The strain normal to the plane of BaCu2O2 (I4_1/amd) as we varied the biaxial strain in the (110) plane

We used Quantum ESPRESSO with PBEsol to work out which biaxial strain in the (110) plane gave BaCu2O2 (I4_1/amd) a strain normal to the plane of −2.089 %, allowing 0.400 % either way. Only the settings -3, -1.5, +1.5 and +3 % are admissible for the calculations.

We started at +3 % and got −3.905 %.

At this point the value was too low. We knew that a crystal that is stretched in a plane usually gets thinner across it, so we moved to +1.5 %, which gave −2.051 %.

That landed within the tolerance, which ended the search.